The aim here is to find the share of Nb replaced by Ta at which the lattice parameter a of Nb4AsP3 (Cm) reaches 11.9782 Å, to within 0.0020 Å. This was done with calculations using r2SCAN in VASP. It should be said that runs could only be carried out at 0, 25, 50, 75 and 100 %, and no intermediate settings were considered.

At 100 %, the first calculation gives 11.9658 Å.
The first run used the setting at one end of the available range, and the value it gave was too low. This meant that only the settings on one side of it were left to try, so the next run used 75 %, which gave 11.9783 Å.
The result is within the tolerance of the target, so the search finished after two runs.